Using PBE in GPAW 26.7.0, we go through 15 crystals of space group C2/c one by one, looking for a minimum direct gap of 7.0 eV within 0.1 eV.

For each candidate, the volume per atom from earlier calculations is as follows.

```
candidate	volume per atom (Å³)
NaVO3	14.83
Zn2As3I	24.28
NaSi	24.25
AlTlH4	11.97
NaLiC2	14.98
ZrMo2O8	13.42
V2O5	10.68
NaLiGe2	26.89
Li5HfP3	17.80
ZnGeO3	12.52
YTaO4	12.49
Si2SnO6	12.63
Mg3Al2N4	11.10
NaLiSi2	26.00
CO2	7.95
```

In earlier results for crystals of space group C2/c, the ones whose volume per atom is larger mostly have a minimum direct gap that is smaller, so the volume per atom is a useful guide here.

1. The search begins with AlTlH4. Its minimum direct gap is 1.5 eV.
2. Below the target. V2O5 has a smaller volume per atom, 10.68 Å³, and gives 1.5 eV.
3. That is too low, so a crystal with a smaller volume per atom is next: CO2, whose volume per atom is 7.95 Å³. It gives 7.0 eV.

That fits the target of 7.0 eV, so this crystal is the answer.